**Finding a crystal with a chosen band gap among crystals that contain oxygen**

We look for a crystal among 11 crystals that contain oxygen whose band gap is 2.904 eV, to within 0.100 eV. Each candidate is calculated in turn with PBE, using the unnamed plane-wave code.

Earlier calculations provide the formation energy for every candidate, as summarised below.

```
candidate            formation energy (eV/atom)
KLaV2O6 (P4/mmm)                          −2.63
SrTi2PbO6 (P4mm)                          −2.71
K2OsMoO6 (P4/mmm)                         −1.66
Ba2Tl2CuO6 (I4/mmm)                       −1.40
Sr2ZrTiO6 (Amm2)                          −3.18
ZrTiO4 (P4/mmm)                           −3.01
ScTaO4 (Cmmm)                             −3.14
Zr3GeO8 (P2/m)                            −2.88
BaHfAl2O6 (P4/mmm)                        −2.81
BaEu3O4 (Pm-3m)                           −2.65
ZrHfSn2O8 (Pmmm)                          −2.51
```

In earlier results for crystals that contain oxygen, crystals with a higher formation energy were mostly found to have a smaller band gap. This is taken into account when selecting the next candidate.

We start with BaEu3O4, which gives 0.000 eV.

That is below the target, so we choose Sr2ZrTiO6, whose formation energy of −3.18 eV/atom is lower. It gives 2.928 eV.

Since this is within the tolerance of the target, no further crystals need to be examined.